### Screening crystals of two elements by effective hole mass

The target is an effective hole mass of 0.686 mₑ, with a tolerance of 0.030 mₑ. We compute candidates from 14 crystals of two elements one after the other, using PBEsol+D3 in SIESTA.

The following table gives the minimum direct gap of the candidates, as obtained in earlier calculations.

| candidate | structure | minimum direct gap (eV) |
|---|---|---|
| Sb2Se3 | Pnma | 0.8 |
| CuI | zinc blende | 1.6 |
| ZnS | zinc blende | 2.4 |
| SiC | zinc blende | 4.5 |
| Na2Te | antifluorite | 2.2 |
| NaH | rock salt | 4.6 |
| Li3Sb | Fm-3m | 2.6 |
| MgS | P6_3mc | 3.5 |
| GaP | zinc blende | 2.0 |
| CaSe | rock salt | 3.0 |
| MgSe | zinc blende | 2.7 |
| AlN | NiAs type | 5.2 |
| NaI | rock salt | 3.9 |
| NaBr | rock salt | 4.3 |

For crystals of two elements, earlier results link a larger minimum direct gap with a larger effective hole mass in most cases. The next choice relies on this. We start with SiC. The calculation gives 0.497 mₑ. Too low. Next comes AlN, with a larger minimum direct gap of 5.2 eV. We obtain 0.679 mₑ. The result lies within the tolerance. We take this crystal as the answer and end the search.